Target: a formation energy of -1.66 eV/atom ± 0.07 eV/atom, sought among 11 crystals of four elements. Each candidate is a separate MACE-MPA-0 calculation in MACE 0.3.16.

Values of mean nearest-neighbour distance from earlier calculations are listed for every candidate below.

```
candidate     structure  mean nearest-neighbour distance (Å)
CsHfCu3Se4        P-43m                                 2.61
Ti3Nb3Al2C4        P3m1                                 2.27
GaIn2BiO6            R3                                 2.10
Zr2HfGeO8           I-4                                 1.96
RbLaGe2O6        P4/mmm                                 2.09
Bi4TeSO4           Cmmm                                 2.53
BaCdSO             Cmcm                                 2.47
LiAlPb2O6         P-31m                                 2.04
HfTi2TaSi4         Pmmm                                 2.60
Pd5Ru2Si2Ge2       P3m1                                 2.49
Na5Li2AgO4         C2/m                                 2.14
```

Among crystals of four elements, a larger mean nearest-neighbour distance has mostly gone with a higher formation energy in earlier results. The search used this as a guide.

The search begins with RbLaGe2O6, whose formation energy comes out at -2.20 eV/atom. To bring the value up, a candidate with a larger mean nearest-neighbour distance is needed. Ti3Nb3Al2C4, whose mean nearest-neighbour distance is 2.27 Å, gives -0.71 eV/atom. On a linear estimate the target corresponds to a mean nearest-neighbour distance of about 2.16 Å. Among those left, Na5Li2AgO4 lies closest with 2.14 Å. Its result is -1.18 eV/atom. The value is above the target, so GaIn2BiO6 is chosen for its smaller mean nearest-neighbour distance of 2.10 Å. Its result is -1.66 eV/atom. GaIn2BiO6 gives -1.66 eV/atom and so meets the target. In all, four runs were needed.